This search looks for the pressure that brings the isotopically pure lattice thermal conductivity at 300 K of BaCl2 (fluorite) to 6.87 W/(m K) within 0.30 W/(m K). All runs use PET-MAD-S 1.6 in UPET. Runs are possible only at the following settings: 0, 2, 4 and 6 GPa.

The first run, at 0 GPa, gives 3.27 W/(m K). Too low at the extreme setting means the remaining settings are all on one side. The next run uses 2 GPa and returns 5.26 W/(m K).

Using a straight line through the two latest results gives about 3.6 GPa, and the run at 4 GPa, the nearest setting, gives 7.06 W/(m K). Here the result falls within the tolerance around the target 6.87 W/(m K), and the search ends.